Goal: find the biaxial strain in the (001) plane that brings the mean nearest-neighbour distance of NaFeO2 (C2/m) to 2.077 Å, give or take 0.002 Å. Method: AM05, code: SIESTA. Calculations can be done at -2, -1, 0, +1 and +2 %, and at no other setting.

A first calculation at 0 % yields 2.098 Å.

The current result is too high. It helps to recall that stretching a crystal usually moves its atoms apart. Following that, we moved to −1 %, with a result of 2.090 Å.

Fitting a straight line to the last two runs gives an estimate of about −2.6 %. We take −2 %, as close as we can get, and obtain 2.077 Å.

This is close enough to the target of 2.077 Å, and the search stops after three runs.